# A search among crystals that contain molybdenum for a given Drude plasma energy

The target is a Drude plasma energy of 7.118 eV, within 0.200 eV. There are 14 crystals that contain molybdenum to choose from. Each is calculated in turn with PBEsol in VASP 6.6.1. The table below shows the volume per atom for each candidate. The values come from earlier calculations.

```
candidate  structure  volume per atom (Å³)
VMo3            Immm                 14.72
NiMo2         I4/mmm                 13.91
TiMoSi          Fmmm                 14.55
AlNiRuMo        P4mm                 13.07
Ir3Mo          P-6m2                 14.32
TaMo3         P4/mmm                 15.85
TiMo5         P4/mmm                 15.33
TiNbMoC2         R3m                 11.91
Ti3MoSi2       P-3m1                 14.48
WMoGe           P3m1                 15.43
Ti2NiMo       P4/mmm                 14.22
TaMo3           Immm                 15.85
TiTaMo2         Cmm2                 16.03
Ta2MoN3          P-6                 11.05
```

Earlier results for crystals that contain molybdenum show a trend. Those with a larger volume per atom mostly have a higher Drude plasma energy. We use this to guide the choice.

The first candidate is VMo3. Its Drude plasma energy comes out at 7.396 eV. This is too high, so the next candidate has a smaller volume per atom: Ti3MoSi2, with 14.48 Å³. It gives 3.385 eV. Since the value is too low, we move to a larger volume per atom. The candidate is TiMoSi (14.55 Å³), which gives 3.502 eV. The search is complete, and it found nothing. Following the search rule, the wanted crystal should have a volume per atom from 14.55 Å³ to 14.72 Å³. Not one of the untried candidates lies in this span. Over three runs, the closest value was 7.396 eV, for VMo3.